Screening crystals that contain gallium by mean nearest-neighbour distance

The task is to find, among 14 crystals that contain gallium, one whose mean nearest-neighbour distance is 2.4803 Å within 0.0300 Å. The mean nearest-neighbour distance comes from SevenNet-0 calculations in SevenNet, run for one candidate at a time.

Here is the mean atomic mass for all candidates, which was known beforehand.

```
candidate     structure  mean atomic mass (u)
GaInO3              R32                 46.51
LuGaO3               Cm                 58.54
Ga2In2SbAsP2       Pmm2                 78.46
V3Ga               Cmmm                 55.64
GaIn2Sb2As         P3m1                102.97
Al3Ga2As5          Imm2                 59.50
Al2GaIn2P5          R3m                 50.82
Al4GaN5            C2/m                 24.77
Ga2O3              Pbcn                 37.49
Li2GaIr           F-43m                 68.96
Al4GaInN6          P3m1                 31.38
Al2Ga2InSb5         R3m                 91.70
Ga4InN5             R3m                 46.37
YAlGaN3            P2_1                 37.94
```

For crystals that contain gallium, earlier results link a higher mean atomic mass to a larger mean nearest-neighbour distance in most cases. This is used to pick the next candidate.

For Ga2O3, the first candidate, the result is 1.9602 Å. Since the value falls short, a candidate with a higher mean atomic mass comes next. That is Ga2In2SbAsP2 (78.46 u), which gives 2.5094 Å. This is close enough to 2.4803 Å, and the search ends here after two runs.